**Matching a chosen formation energy within crystals that contain sulfur**

Which of 9 crystals that contain sulfur has a formation energy of −0.712 eV/atom, to within 0.030 eV/atom? The formation energy is calculated with r2SCAN in the unnamed plane-wave code, one candidate at a time. Known in advance for every candidate is its mean atomic mass, given here.

| candidate | structure | mean atomic mass (u) |
|---|---|---|
| Cd3TeSeS | Imm2 | 96 |
| Zn2In2Se3S | P4/mmm | 79 |
| MgZn5S6 | Cm | 45 |
| MgAg2SnS4 | I-42m | 61 |
| Sr2MgReS6 | Fm-3m | 58 |
| AlInCu2SeS3 | P1 | 56 |
| Mg2TeS | Cm | 52 |
| Ga2TeS | R-3m | 75 |
| Al2GaAg3S6 | P31m | 53 |

In earlier results for crystals that contain sulfur, the formation energy was mostly higher where the mean atomic mass was higher. This rule, limited to crystals that contain sulfur, informs the selection.

Starting with Zn2In2Se3S, the result is −0.532 eV/atom. Above the target, so the search moves to a lower mean atomic mass. Ga2TeS, with 75 u, gives −0.267 eV/atom. This breaks the rule of thumb, as Ga2TeS lies further from the target. Mean atomic mass is not everything, so the search carries on. Since the value is too high, Al2GaAg3S6 is chosen for its lower mean atomic mass of 53 u. Its result is −0.741 eV/atom. Al2GaAg3S6 meets the target with −0.741 eV/atom, after three runs.